## Biaxial strain in the (0001) plane as a control parameter for the volume per atom of ZrSnO3 (R3m)

For ZrSnO3 (R3m), the biaxial strain in the (0001) plane is varied until the volume per atom comes within 0.01 Å³ of 14.34 Å³, with each setting calculated in VASP at the PBEsol level. Runs are restricted to the settings -1, -0.5, 0, +0.5 and +1 %.

At 0 %, a value of 14.47 Å³ is obtained in the first run. The next setting is -1 %, since the value so far is too high and stretching a crystal usually gives it more volume. The run with -1 % returns 14.34 Å³. The target is thereby met within the tolerance, so no further runs are made.